Screening crystals of space group Pm-3m that contain bismuth for a target lattice parameter a

Of 10 crystals of space group Pm-3m that contain bismuth, the aim was to identify one with a lattice parameter a of 6.05 Å, to within 0.06 Å. The lattice parameter a was obtained with PBE in VASP, candidate by candidate. The table below gives the mean atomic mass of every candidate, which was known beforehand.

| candidate | mean atomic mass (u) |
|---|---|
| InBi3O | 152 |
| Bi2Te3 | 160 |
| Pb3Bi2 | 208 |
| BBi4N3 | 111 |
| BiO4 | 55 |
| Al3BiO3 | 48 |
| Tl3BiO4 | 111 |
| Bi2H3 | 84 |
| Ge3BiH4 | 54 |
| Zn3BiO | 84 |

Previous results for crystals of space group Pm-3m that contain bismuth indicated that the mean atomic mass and the lattice parameter a mostly rose together, with a higher mean atomic mass usually meaning a larger lattice parameter a. This informed the selection.

For the first candidate, InBi3O, the calculation gave a lattice parameter a of 5.01 Å.

The value fell short of the target, and Pb3Bi2, whose mean atomic mass of 208 u was higher, was calculated next. It gave 6.05 Å.

The search therefore ended with this crystal, which came within the tolerance of the target.